This search looks for a crystal with a minimum direct gap of 4.362 eV, within 0.200 eV, among 8 crystals that contain silicon. Each candidate is calculated separately with PBE as implemented in Quantum ESPRESSO. The table below lists the mean nearest-neighbour distance of each candidate, taken from earlier calculations.

```json
[
  {"candidate": "ZrHf2SiO8", "structure": "P2", "mean nearest-neighbour distance (Å)": 1.9272},
  {"candidate": "ZrSi2GeO8", "structure": "P2/m", "mean nearest-neighbour distance (Å)": 1.8471},
  {"candidate": "Si3Ge2O10", "structure": "C2", "mean nearest-neighbour distance (Å)": 1.6567},
  {"candidate": "Mg6SiGe2", "structure": "Immm", "mean nearest-neighbour distance (Å)": 2.7633},
  {"candidate": "Hf3Si3N8", "structure": "P-6", "mean nearest-neighbour distance (Å)": 1.8395},
  {"candidate": "SiGeO4", "structure": "C222_1", "mean nearest-neighbour distance (Å)": 1.6557},
  {"candidate": "Si3C", "structure": "R3", "mean nearest-neighbour distance (Å)": 1.9432},
  {"candidate": "Si3Sn", "structure": "R3", "mean nearest-neighbour distance (Å)": 2.4301}
]
```

Earlier results for crystals that contain silicon show that those with a larger mean nearest-neighbour distance mostly have a smaller minimum direct gap. This guides the choice of candidates.

Starting with ZrSi2GeO8, the calculated minimum direct gap is 1.476 eV. With the value too low, the next choice is SiGeO4, whose mean nearest-neighbour distance of 1.6557 Å is smaller. The calculation gives 4.243 eV. This meets the target within the tolerance, and the crystal sought is thus identified.